Let me now determine at which pressure the volume per atom of La2TiGaO6 (P4/mmm) equals 10.82 Å³ to within 0.05 Å³. I calculate it with PBEsol, running the unnamed code. Keep in mind that the only settings I am able to compute are 0, 5, 10, 15 and 20 GPa.

At 0 GPa I obtain 11.77 Å³.
Since the value is too high and pressure lowers the volume per atom, I shift to 10 GPa. The result there is 11.24 Å³.
Drawing a straight line through the last two results, I expect the target near 17.9 GPa. I take the closest available setting, 20 GPa, and get 10.82 Å³.
At 20 GPa, with 10.82 Å³, the target of 10.82 Å³ is met after three runs.